The aim is to find the biaxial strain in the (001) plane at which Na4AgCl5 (Immm) has a band gap of 2.49 eV to within 0.01 eV, using PBEsol in VASP. Calculations can only be run at the following settings: -4.5, -3, -1.5 and 0 %.

The run at 0 % comes out at 2.59 eV. Starting from an extreme setting gave a value above the target. That leaves only the settings on one side, and -1.5 % comes next, at 2.56 eV. A straight line through the last two runs reaches the target at about -5.0 %. The nearest available setting is -4.5 %, which gives 2.49 eV. That is within the tolerance of the target, so the search stops here.